### Selecting one of the crystals that contain germanium by its band gap

To find which of 8 crystals that contain germanium has a band gap of 1.99 eV within 0.09 eV, candidates are calculated one at a time with MGGAC in VASP. The geometries come from an earlier relaxation with HSE06. The mean atomic mass of each candidate is already known and is listed below:

```
candidate	mean atomic mass (u)
ZnGeS3 (R-3)	46.8
PbGeO3 (cubic perovskite)	65.6
Ge2Bi2Se5 (Cm)	106.5
ZnAg2GeSe2S2 (Fmm2)	72.0
Zn4SiGeO8 (I-4)	35.0
MgGe2SeS2 (I4/mmm)	52.1
ZnGeSe3 (R-3)	75.0
ZnGeO3 (R-3)	37.2
```

Earlier results for crystals that contain germanium show that those with a higher mean atomic mass mostly have a smaller band gap. This guides the choice of the next candidate.

The first candidate is MgGe2SeS2, with a band gap of 0.85 eV. The value falls short of the target. Next is Zn4SiGeO8, which has a lower mean atomic mass (35.0 u), and it gives 3.15 eV. On a straight line through the two latest results, the target corresponds to a mean atomic mass near 43.6 u. Next is ZnGeS3, the closest of those left at 46.8 u. It gives 2.04 eV. This crystal is the one that was looked for, so the search ends after three runs.